The question was at which biaxial strain in the (001) plane the volume per atom of MnCo3 (P4/mmm) would reach 10.971 Å³, within 0.020 Å³, and we answered it with PBEsol calculations in Quantum ESPRESSO. Only the settings -2, -1, 0, +1 and +2 % are admissible for the calculations.

Our first try was at 0 %, which came out at 11.041 Å³.
Since stretching a crystal usually gives it more volume, and our value was too high, we went to -1 % next. It came out at 10.971 Å³.
That landed within the tolerance, which ended the search.